## Finding the biaxial strain in the (001) plane that gives Pd4Se (P-42_1c) a chosen volume per atom

Here we search for the biaxial strain in the (001) plane that gives Pd4Se (P-42_1c) a volume per atom of 15.781 Å³, to within 0.009 Å³. The calculations are done with r2SCAN, using VASP 6.6.1. Before we look for an answer, keep in mind that calculations can only be run at a fixed set of settings, namely -1, -0.5, 0, +0.5 and +1 %.

Our first calculation is at 0 %, and the result is 15.868 Å³. Let us use what we know from physics. The current value is too high, and stretching a crystal usually gives it more volume. That points us toward −1 %, and the calculation gives 15.786 Å³. We have reached 15.781 Å³ within the tolerance, and the search ends here.